## Which pressure sets the volume per atom of GeC (P3m1) to a given value

Calculations with PET-OMat-S in UPET 0.3.1 were used to find the pressure at which the volume per atom of GeC (P3m1) is 11.841 Å³, within 0.060 Å³. Only 0, 5, 10 and 20 GPa can be run, and nothing in between.

First run, at 0 GPa: 12.198 Å³.

The value so far is too high. Since pressure lowers the volume per atom, the next setting to try is 5 GPa, which gives 11.850 Å³.

That is close enough to 11.841 Å³ to be within the tolerance, so no further runs are needed.